## NiPtGe2 (Pmn2_1): mean nearest-neighbour distance controlled by strain along [010] under uniaxial stress

We look for the strain along [010] under uniaxial stress that brings the mean nearest-neighbour distance of NiPtGe2 (Pmn2_1) to 2.467 Å, within 0.001 Å, using PET-OMat-S calculations in UPET. Runs are possible only at the following settings: -3, -2, -1 and 0 %.

Starting at 0 %, the result is 2.458 Å. Since the first run sat at one end of the range and came out too low, only the settings on the opposite side are left. -2 % is next and gives 2.464 Å. A linear estimate from the last two runs gives about -3.0 %. The next run uses the nearest setting, -3 %, and gives 2.467 Å. The result is close enough to 2.467 Å, and the search is complete after three runs.